# Screening films with (11-20) faces by electron affinity

Which of 9 films with (11-20) faces has an electron affinity of 4.13 eV, within 0.03 eV? We calculate the electron affinity with r2SCAN in the unnamed code, one candidate at a time. Before these calculations, we relax the crystal structures with PBE. We already know the band gap of each candidate from previous calculations. The values are as follows.

```
candidate          crystal structure    film  band gap (eV)
AlAgTe2(11-20)                  R-3m   4.1 Å           2.51
Ga3InSb4(11-20)                  R3m  11.2 Å           0.69
MgZn3Se2S2(11-20)               P3m1   8.0 Å           2.84
NaNdS2(11-20)                   R-3m   4.1 Å           1.65
In2CO(11-20)                     R3m   3.7 Å           0.63
Ga3InP4(11-20)                  P3m1   7.9 Å           1.99
LiNbO3(11-20)                    R3c   7.8 Å           3.44
GaInAs2(11-20)                   R3m  10.6 Å           1.01
Cd4SeS3(11-20)                  P3m1  10.6 Å           1.96
```

Earlier results on films with (11-20) faces point to a trend: where the band gap is larger, the electron affinity is mostly smaller. This trend guides the choice.

1. For MgZn3Se2S2(11-20), our first candidate, the electron affinity is 3.42 eV.
2. That is too low, so we turn to a crystal with a smaller band gap: GaInAs2(11-20), with 1.01 eV. It gives 4.13 eV.

This crystal meets the requirement, and we end the search.